### Search among point defects in crystals that contain zinc for a target defect formation energy

We require a crystal, from 15 point defects in crystals that contain zinc, whose defect formation energy is 6.5 eV (tolerance 0.2 eV). Each candidate is calculated in turn with the unnamed plane-wave code at the r2SCAN+D3(BJ)-ATM level. Values of maximum shift of a host atom from earlier calculations are available for all candidates and are given here.

| candidate | crystal structure | defect | max. shift of a host atom (Å) |
|---|---|---|---|
| ScZnAlO4 | R3m | O vacancy (next to 1 Al and 3 Sc), −3% biaxial strain in the (0001) plane, cell of 27 atoms | 0.0 |
| Zn2Cd3Te3S2 | R3m | S vacancy (next to 3 Cd and 1 Zn), cell of 29 atoms | 0.7 |
| Zn5Cd2Se2S5 | R3m | O interstitial, cell of 43 atoms | 0.6 |
| Zn2BiSbO6 | R-3 | Zn-on-Sb antisite, cell of 40 atoms | 0.2 |
| Mg4ZnHgSe2S4 | Cm | Mg vacancy (site 3 of 4), cell of 23 atoms | 0.8 |
| Zn5CdTeSe5 | Cm | Se interstitial, cell of 37 atoms | 1.0 |
| Mg2ZnO3 | P-3m1 | O vacancy (next to 6 Mg), cell of 23 atoms | 0.0 |
| Zn2CdO3 | P6_3mc | O vacancy (next to 3 Cd and 1 Zn), cell of 47 atoms | 0.3 |
| ZnSn3O4 | P-1 | Sn vacancy (site 3 of 3), cell of 31 atoms | 0.7 |
| SrZnSbF | P4/nmm | F vacancy, cell of 31 atoms | 0.1 |
| Zn3TeO6 | R3 | Te vacancy, cell of 39 atoms | 0.4 |
| Mg2ZnCdO4 | Pmm2 | O vacancy (site 1 of 4), cell of 31 atoms | 0.3 |
| ZnS | P6_3mc | Zn interstitial, cell of 33 atoms | 0.2 |
| Mg2Zn4Te5Se | P3m1 | Te vacancy (site 4 of 5), cell of 35 atoms | 1.1 |
| Mg5Zn2O7 | C2/m | O vacancy (next to 4 Mg and 2 Zn), cell of 55 atoms | 0.4 |

In point defects in crystals that contain zinc, earlier calculations show the defect formation energy tending to be lower when the maximum shift of a host atom is larger. Candidates are chosen with this in mind.

The first calculation, for the O vacancy in Mg2ZnCdO4, yields 5.2 eV. The value falls short of the target. We therefore moved to the F vacancy in SrZnSbF, whose maximum shift of a host atom is smaller at 0.1 Å, and obtained 6.6 eV. That matches the target of 6.5 eV, so this is the crystal being looked for.